The aim is to identify which of 11 films with (11-20) faces that contain arsenic has an ionisation energy of 5.62 eV, within 0.04 eV. The ionisation energy is calculated for one candidate at a time with LDA in CP2K 2026.2.

The table below lists the band gap of the candidates, as determined in earlier calculations.

| candidate | crystal structure | film | band gap (eV) |
|---|---|---|---|
| Ga2AsP(11-20) | P3m1 | 3.9 Å | 1.790 |
| AlInAs2(11-20) | P3m1 | 4.1 Å | 1.851 |
| In2AsP(11-20) | P3m1 | 6.3 Å | 1.029 |
| Al3InBAs5(11-20) | R3m | 7.9 Å | 0.919 |
| Hg2AsI(11-20) | R3m | 4.5 Å | 2.125 |
| GaTlAsP(11-20) | R3m | 8.3 Å | 0.835 |
| NaYAsBr(11-20) | R3m | 4.1 Å | 1.383 |
| AlBBiAs(11-20) | R3m | 7.9 Å | 0.535 |
| AlGaSbAs(11-20) | P3m1 | 6.2 Å | 0.415 |
| Zn7Al7As2P5S7(11-20) | – | 13 Å, As at the surface | 1.707 |
| CdSnAs2(11-20) | R-3m | 4.0 Å | 1.119 |

Earlier results for films with (11-20) faces that contain arsenic show that those with a larger band gap mostly have a higher ionisation energy. This is used to guide the choice of candidates.

A first calculation for GaTlAsP(11-20) gave an ionisation energy of 5.13 eV. Being below the target, the result points to a larger band gap. For NaYAsBr(11-20) (band gap 1.383 eV), the calculation gave 4.48 eV. The result for NaYAsBr(11-20) moved away from the target, contrary to the rule of thumb, so the band gap is evidently not the only factor. The search continues. To bring the value up, the next pick had a larger band gap. It was Hg2AsI(11-20), whose band gap was 2.125 eV, and the result was 5.77 eV. A straight line through the last two results put the target at a band gap of about 2.039 eV. Of the remaining candidates, AlInAs2(11-20) came nearest (1.851 eV) and gave 5.61 eV. The result lies within the tolerance, and the crystal is taken as the one that was looked for.